This search looked for a work function of 3.66 eV, within 0.05 eV, among 13 films with (110) faces. The work function was computed candidate by candidate with vdW-DF-cx in SIESTA 5.4.2. Earlier calculations had already given the mean nearest-neighbour distance for every candidate. These values are shown in the table.

| candidate | crystal structure | film | mean nearest-neighbour distance (Å) |
|---|---|---|---|
| HfRu(110) | CsCl type | 11.3 Å | 2.7313 |
| GaBi(110) | zinc blende | 6.7 Å | 2.7792 |
| NiPt(110) | P4/mmm | 17.1 Å | 2.5934 |
| FeCoPt2(110) | – | 8 Å, Co at the surface | 2.5493 |
| MnNi(110) | CsCl type | 10.3 Å | 2.4468 |
| Co3Ni(110) | P4/mmm | 6.9 Å | 2.3940 |
| PtRu(110) | P4/mmm | 7.6 Å | 2.6194 |
| YBi(110) | rock salt | 11.0 Å | 3.0840 |
| Si2Sn(110) | I4/mmm | 4.7 Å | 2.6568 |
| FePt(110) | – | 8 Å, Fe at the surface | 2.6277 |
| V2MnCo(110) | P4/mmm | 4.0 Å | 2.3077 |
| Al(110) | fcc | 14.2 Å | 2.8270 |
| FeNiPt2(110) | – | 8 Å, Ni at the surface | 2.5442 |

Among films with (110) faces, a larger mean nearest-neighbour distance had mostly gone with a smaller work function in earlier results. The search used this as a guide, within films with (110) faces only.

First, FeNiPt2(110) was calculated. Its work function came out as 5.01 eV. Above target, so the search moved to a larger mean nearest-neighbour distance: YBi(110) (3.0840 Å) gave 3.64 eV. It matched 3.66 eV within the tolerance, which identified it as the crystal looked for. The search took two runs.